# Search over pressure for a target minimum direct gap in HfSn3O8 (Cmmm)

The aim is to find the pressure for which HfSn3O8 (Cmmm) has a minimum direct gap of 1.865 eV, with a tolerance of 0.008 eV. Each run is a calculation with r2SCAN in VASP. Calculations are available only at the following settings: 0, 1.5, 3 and 4.5 GPa.

We start at 0 GPa, which gives 1.692 eV.

The first run was made at an extreme setting, and the result was below the target. Only one side of the range is left to try. With 3 GPa the value is 1.806 eV.

A straight line through the last two runs reaches the target at about 4.6 GPa. The nearest setting available is 4.5 GPa, which gives 1.861 eV.

This is within the tolerance, so the search stops here.